Let's find a crystal among 13 crystals that contain magnesium whose band gap is 0.720 eV, within 0.100 eV. We run FLEUR with WC on one candidate at a time. One thing to keep in mind is that the structures were relaxed with PBE before these calculations were done. The mean atomic mass is known for each crystal on the list:

| candidate | structure | mean atomic mass (u) |
|---|---|---|
| MgTiO3 | P4mm | 24.03 |
| BaCaLiMgZn2 | Pm | 56.57 |
| MgZn5O6 | P-4m2 | 37.27 |
| Mg4SiSnO8 | F-43m | 26.57 |
| BaCaMg2Zn2 | Amm2 | 59.46 |
| Mg7Ti | Fm-3m | 27.25 |
| MgSe | P6_3mc | 51.64 |
| Mg8ZnCdO10 | C2/m | 26.61 |
| MgCdTe2 | I-42d | 97.98 |
| MgZnSi2O6 | R3 | 24.18 |
| MgZnCdO3 | Imm2 | 41.68 |
| Sr2MgReO6 | Fm-3m | 48.17 |
| Mg2ZnO3 | C2/m | 27.00 |

For crystals that contain magnesium, earlier results suggest that a higher mean atomic mass mostly goes with a smaller band gap. That tells us which candidate to try. We start with Sr2MgReO6, and its band gap comes out as 0.000 eV. As the result falls short of the target, MgZn5O6, with a lower mean atomic mass of 37.27 u, is calculated next and gives 0.860 eV. The linear estimate from the last two results is a mean atomic mass of about 39.04 u. We take MgZnCdO3 (41.68 u), the closest one left, and get 0.678 eV. This result is close enough to 0.720 eV, which makes it the crystal we were after.